To find a crystal among 11 films that contain selenium with an electron affinity of 2.296 eV (within 0.090 eV), I calculated candidates one at a time using r2SCAN in the unnamed code.

The table below lists the band gap of each candidate, as known from earlier calculations.

```
candidate           crystal structure    film  band gap (eV)
MnZn4Se5(11-20)                   R3m   6.1 Å           1.50
BiAsSe(110)                      Pnma   3.5 Å           0.56
AlAgSe2(110)                    I-42d   4.3 Å           3.04
In2CuAsSe2(100)                 I-4m2   4.2 Å           0.75
MgSe(11-20)                  wurtzite   8.4 Å           3.54
PbSeO3(001)                    P2_1/m  19.2 Å           3.74
Cd2Hg2Te3Se(11-20)                R3m  11.6 Å           0.91
Zn5TeSe2S2(100)                  Imm2   8.0 Å           1.99
Mg2Zn2SeS3(11-20)                P3m1   3.9 Å           3.60
Mg2ZnSe2S(100)                 Cmc2_1  18.5 Å           3.21
BeAg2SnSe4(100)                   I-4   8.8 Å           1.18
```

Earlier results for films that contain selenium show that those with a larger band gap mostly have a smaller electron affinity, which helps guide the choice.

The first candidate is Cd2Hg2Te3Se(11-20), and its electron affinity comes out as 4.454 eV. Too high. Moving to a larger band gap, the next candidate is PbSeO3(001) at 3.74 eV, giving 2.079 eV. A straight line through the last two results puts the target at a band gap of about 3.48 eV. Of those left, MgSe(11-20) comes nearest (3.54 eV), and it gives 3.052 eV. Based on a straight line through the previous two results, a band gap of about 3.70 eV should do it. That makes Mg2Zn2SeS3(11-20) (3.60 eV) the best choice left, and it gives 2.888 eV. After four runs, I have to report no hit. The guiding rule, together with what the runs gave, puts the band gap of the wanted crystal between 3.60 eV and 3.74 eV, with 2.296 eV as the aim. No candidate left untried falls there. Nearest was PbSeO3(001), with 2.079 eV.